Among 10 crystals that contain nitrogen, we look for one with a mean nearest-neighbour distance of 2.08 Å ± 0.03 Å. Candidates are calculated one by one with rVV10 in VASP.

The table lists the known mean atomic mass of every candidate.

| candidate | structure | mean atomic mass (u) |
|---|---|---|
| TaMo2CN2 | P-6m2 | 69 |
| Al2PN | P3m1 | 25 |
| H2C5S2BrN2 | P2_1/c | 20 |
| Ga2PN | P3m1 | 46 |
| AlGaSbN | P3m1 | 58 |
| AlBN2 | Amm2 | 16 |
| H6C14SN2OF2 | P-1 | 11 |
| GaB3P2N2 | Pmm2 | 24 |
| ZrTaNb2N4 | P3m1 | 64 |
| B2PN | P3m1 | 17 |

Among crystals that contain nitrogen, a higher mean atomic mass has mostly gone with a larger mean nearest-neighbour distance in earlier results, and the search uses this.

H6C14SN2OF2 is calculated first and gives 1.25 Å. To raise the value, the next choice has a higher mean atomic mass: AlGaSbN, with 58 u, giving 2.14 Å. This is too high, so the next candidate has a lower mean atomic mass: Al2PN, at 25 u. It gives 2.04 Å. This is too low, so the next candidate has a higher mean atomic mass: Ga2PN, at 46 u. It gives 2.10 Å. This crystal is the match, and the search concludes.